### Which of the crystals that contain hafnium has the density we need

The question was which of these 12 crystals that contain hafnium reaches a density of 9.086 g/cm³, give or take 0.200 g/cm³. I worked through them one by one with PBE in Quantum ESPRESSO.

The mean atomic mass is already known for every candidate, and I list it below.

```
candidate           mean atomic mass (u)
ZrHf2CN2 (I4/mmm)                  81.37
HfZnF6 (Fm-3m)                     44.73
ZrHfTi6N8 (P2/m)                   41.81
HfTi3O8 (P2)                       37.51
ZrHfCo4Si4 (Cmmm)                  61.78
NaHfCuN2 (P-4m2)                   58.61
Zr2HfCN2 (Imm2)                    66.83
Hf4Co4Si7 (I4/mmm)                 76.42
HfIn2GeO7 (Cm)                     53.89
NaLaZrHfO6 (I-4)                   52.76
HfSi2O6 (C2)                       36.74
HfNbP (Pnma)                      100.79
```

The choice was guided by earlier results on crystals that contain hafnium: those with a higher mean atomic mass mostly also have a higher density.

1. For HfZnF6, my first calculation, I got 4.432 g/cm³.
2. That was too low. I tried ZrHf2CN2 next, with a mean atomic mass of 81.37 u, which is higher, and found 11.111 g/cm³.
3. From a linear estimate based on the last two results, the target should be near a mean atomic mass of 70.26 u. The closest remaining candidate is Zr2HfCN2, at 66.83 u, which gave 9.024 g/cm³.

That makes this the crystal I was after, matching 9.086 g/cm³ closely enough.